Question: at which strain along [1-100] under uniaxial stress does the mean nearest-neighbour distance of AlGa2AsP2 (P3m1) reach 2.3695 Å, within 0.0005 Å? Calculations with PBEsol in VASP 6.6.1 are used to answer it. The settings at which a run can be performed are -2, -1, 0, +1 and +2 %, and no intermediate values are available.

At 0 %, the first calculation yields 2.3727 Å.

The current value is too high. Since stretching a crystal usually moves its atoms apart, the next run moves to -2 %, which gives 2.3651 Å.

A straight line through the last two runs reaches the target at about -0.8 %. The nearest available setting is -1 %, which gives 2.3694 Å.

The value is within the tolerance. The search ends.

Below, the complete sequence of runs is given as a table, from first to last.

| strain (%) | mean nearest-neighbour distance (Å) |
|---|---|
| 0 | 2.3727 |
| -2 | 2.3651 |
| -1 | 2.3694 |